Aim: among 8 crystals of space group R3 that contain oxygen, find one with a lattice parameter a of 5.03 Å, within 0.01 Å. Candidates are calculated one by one with r2SCAN+rVV10 in the unnamed code.

Candidates with their known mean atomic mass:

| candidate | mean atomic mass (u) |
|---|---|
| ScAl2BiO6 | 40.4 |
| Sc2GaInO6 | 37.0 |
| AlIn3O6 | 46.7 |
| TiZn2GeO6 | 34.7 |
| MgHf2ZnO6 | 54.3 |
| Cu4SiGeSn2O12 | 39.2 |
| HfZn2SnO6 | 52.4 |
| ScRu2BiO6 | 55.2 |

Guide for the search: in crystals of space group R3 that contain oxygen, earlier results pair a higher mean atomic mass mostly with a larger lattice parameter a.

First candidate: ScRu2BiO6, with a lattice parameter a of 5.45 Å.

A lower mean atomic mass should lower the result. Candidate TiZn2GeO6 (34.7 u) gives 5.04 Å.

Search complete after two runs: TiZn2GeO6, with 5.04 Å.